**In2S3 (Cc): share of S replaced by Se required for a specified mean nearest-neighbour distance**

This search looks for the share of S replaced by Se that brings the mean nearest-neighbour distance of In2S3 (Cc) to 2.5575 Å, to within 0.0060 Å, using r2SCAN calculations in the unnamed plane-wave code. The set of permitted settings is limited to 0, 33.3, 66.7, 83.3 and 100 %.

At 66.7 %, the first run yields 2.5265 Å. This is too low, and one run does not show which way to go. A second run at 0 % gives 2.4620 Å. The linear estimate from the last two runs is about 99 %. The run at 100 %, the closest available setting, gives 2.5880 Å. From the last two runs, a linear estimate places the target at about 76 %. At 83.3 %, the nearest setting available, the result is 2.5576 Å. At 83.3 % the value is 2.5576 Å, which meets the target. The search ends after four runs.